At what pressure does Li2O (antifluorite) have a minimum direct gap of 7.37 eV, within 0.04 eV? HSE06@PBE runs in GPAW are used to find out. Structures come from an earlier relaxation with PBEsol. At 0, 3, 6 and 9 GPa a run is possible, and at no other setting.

The first run, at 0 GPa, gives 7.10 eV. Run one took an extreme setting and fell short. Settings on one side are all that is left. Trying 3 GPa gives 7.36 eV. This lies within the tolerance. Done in two runs.